**Strain along [0001] under uniaxial stress required for a given density of SiC (P6_3mc)**

For SiC (P6_3mc), the strain along [0001] under uniaxial stress is varied until the calculated density equals 3.14 g/cm³ within 0.01 g/cm³. All runs use r2SCAN in VASP 6.6.1. Only the following settings can be evaluated: -1.5, 0, +1.5 and +3 %.

An initial run is made at 0 % and gives 3.23 g/cm³. At this stage the result is too high. It is known that stretching a crystal usually lowers its density. The search therefore moves to +1.5 %, where the value is 3.19 g/cm³.

A linear estimate from the last two runs places the target near +3.4 %. The run is therefore made at +3 %, the closest available setting, and gives 3.15 g/cm³. This meets the tolerance, and the search is complete after three runs.